This search looks for the strain along [001] under uniaxial stress at which BeSiN2 (I-42d) has a minimum direct gap of 3.471 eV, within 0.010 eV. Each run uses PBEsol in VASP 6.6.1. Runs are available only at -1.6, -0.8, 0, +0.8 and +1.6 %.

The first setting is 0 %. It gives 3.413 eV. The result is too low. To learn the direction, a second run is made at −0.8 %. It gives 3.316 eV. A straight line through the last two runs reaches the target at about +0.48 %. The nearest available setting is +0.8 %. It gives 3.467 eV. This value lies close enough to the target of 3.471 eV. The search is complete.